# Screening crystals that contain potassium by volume per atom

The goal here is to find, among 14 crystals that contain potassium, a crystal with a volume per atom of 24.4 Å³, within 1.0 Å³. Each candidate is calculated separately with PBEsol in GPAW 26.7.0. The following table shows the known mean atomic mass of each candidate.

| candidate | mean atomic mass (u) |
|---|---|
| K2MnCdCu2S4 (P-4m2) | 50.1 |
| K2TaCl6 (Fm-3m) | 52.4 |
| KCrBi2O7 (C2) | 56.5 |
| Cs2KGaCl6 (F-43m) | 58.7 |
| KCoF3 (cubic perovskite) | 31.0 |
| CsKSe (half-Heusler) | 83.7 |
| K2CuPCl6 (Fm-3m) | 38.5 |
| KScGa8 (C2/m) | 64.2 |
| KMgAs (P4/nmm) | 46.1 |
| KCdCClO3 (P-6m2) | 35.3 |
| KAlO2 (Fd-3m) | 24.5 |
| KSnSb (P6_3mc) | 93.2 |
| K2InBiI6 (Fm-3m) | 116.3 |
| KHS (P2_1/m) | 24.1 |

Among crystals that contain potassium, earlier results suggest that the volume per atom is mostly larger when the mean atomic mass is higher. The search makes use of this trend.

The search starts with KCoF3, which gives 13.1 Å³. Since the result is below the target, we look for a higher mean atomic mass. Cs2KGaCl6, at 58.7 u, gives 33.5 Å³. From a linear estimate, a mean atomic mass of about 46.3 u should hit the target. Of the remaining crystals, KMgAs is closest at 46.1 u, and its result is 26.3 Å³. The linear estimate from the last two results is a mean atomic mass of about 42.8 u. The closest remaining candidate is K2CuPCl6, with 38.5 u, and it yields 22.8 Å³. After four runs, the search ends without a match. From the results so far and the rule that guided the search, the crystal we are looking for should have a mean atomic mass between 38.5 u and 46.1 u. However, none of the untried candidates falls in that range. The closest result was that of K2CuPCl6, at 22.8 Å³.